Which of 14 films with (11-20) faces that contain sulfur has an ionisation energy of 5.031 eV, within 0.070 eV? The ionisation energy is calculated for one candidate at a time, with LDA in VASP. The band gap of every candidate is known from earlier calculations. Here they are.

```
candidate        crystal structure    film  band gap (eV)
PbS(11-20)               NiAs type  12.2 Å          0.426
Pb3SeS2(11-20)               P-3m1   8.4 Å          1.064
ZnS(11-20)                     R3m   5.6 Å          2.656
Cd2TeS(11-20)                 P3m1   8.6 Å          1.499
Zn5Se2S3(11-20)                R3m   3.8 Å          2.721
VTl2CS(11-20)                P-6m2   3.4 Å          0.183
Zn2SeS(11-20)                 P3m1   9.6 Å          2.197
Pb2SeS(11-20)                  R3m   4.2 Å          1.526
Mg4Se3S(11-20)                 R3m  10.3 Å          2.732
Zr2SN2(11-20)             P6_3/mmc   7.1 Å          1.602
Pb3TeSeS(11-20)               P3m1   8.6 Å          0.935
Zn4SeS3(11-20)                P3m1   5.7 Å          2.616
MgSnTeS(11-20)                 R3m   6.1 Å          1.354
MgSnSeS(11-20)                 R3m   3.9 Å          2.198
```

Earlier results for films with (11-20) faces that contain sulfur show that a larger band gap mostly goes with a higher ionisation energy. We use this to choose.

1. We begin with MgSnSeS(11-20) and get 5.416 eV.
2. Too high. Next is Zr2SN2(11-20), whose band gap is smaller (1.602 eV). The result is 5.918 eV.
3. The rule of thumb did not hold for Zr2SN2(11-20). Its result moved away from the target. The band gap is not all that counts. The search goes on. Since the value was too high, the next candidate needed a smaller band gap. We took PbS(11-20) (0.426 eV), which gave 4.445 eV.
4. A straight line through the last two results puts the target at a band gap of about 0.894 eV. Of those left, Pb3TeSeS(11-20) comes nearest, with 0.935 eV. It gives 4.884 eV.
5. A linear estimate from the last two results gives a band gap of about 1.105 eV. The closest remaining candidate is Pb3SeS2(11-20) (1.064 eV). Its result is 4.777 eV.
6. Pb3SeS2(11-20) went the wrong way, against the rule of thumb. The band gap alone does not decide the result. We continue. Since the value is too low, MgSnTeS(11-20) is taken next for its larger band gap of 1.354 eV. The result is 5.046 eV.

So this is the crystal we wanted. It meets 5.031 eV.